The task in this exercise is to find the share of S replaced by Se that brings the mean nearest-neighbour distance of HfS2 (single layer) to 2.5482 Å, to within 0.0040 Å, using MACE-MPA-0 as implemented in MACE. Calculations are available only at the following settings: 0, 16.7, 83.3 and 100 %.

To start, we try 83.3 %, which gives 2.6253 Å.

Because the result is too high and one run gives no direction, we add a run at 0 %, which yields 2.5509 Å.

Here the result meets the target within the tolerance, and the search is complete after two runs.